Longitudinal speed of sound of crystals that contain tellurium: screening for a target value

One candidate at a time, PET-OMat-S calculations in UPET are used to find which of 11 crystals that contain tellurium reaches a longitudinal speed of sound of 2.9 km/s, to within 0.1 km/s.

Already available for all candidates is the mean atomic mass:

| candidate | mean atomic mass (u) |
|---|---|
| CdPb3Te3Se (Pmmm) | 149.47 |
| Zn2HgTe3 (I-4m2) | 119.02 |
| In2GeTe (I-42d) | 107.47 |
| Tl2GeTe (I-42d) | 152.25 |
| Mg5Hg2TeS6 (R3m) | 60.19 |
| CrMoTe2C2 (P2/m) | 71.19 |
| Zn2HgTe3 (Imm2) | 119.02 |
| Mg5TeS4 (I-4m2) | 37.74 |
| TiCdCu2Te4 (I-42m) | 99.72 |
| Mg4ZnTe3S2 (R3m) | 60.95 |
| PdTe2 (CdI2 type) | 120.54 |

Earlier results for crystals that contain tellurium show that those with a higher mean atomic mass mostly have a lower longitudinal speed of sound. This trend, which holds for crystals that contain tellurium, was used to guide the choice.

The first candidate is Mg5Hg2TeS6. Its longitudinal speed of sound comes out as 4.3 km/s.

Since the result is too high, Zn2HgTe3 (I-4m2) follows, its mean atomic mass being higher at 119.02 u. It gives 3.2 km/s.

This is too high, so a crystal with a higher mean atomic mass is taken next: PdTe2, with 120.54 u. It gives 3.4 km/s.

Contrary to expectation, PdTe2 lies further from the target. So the mean atomic mass alone does not decide the outcome, and the search goes on. Since the result is too high, CdPb3Te3Se follows, its mean atomic mass being higher at 149.47 u. It gives 2.9 km/s.

This crystal is the one sought, and the search ends here.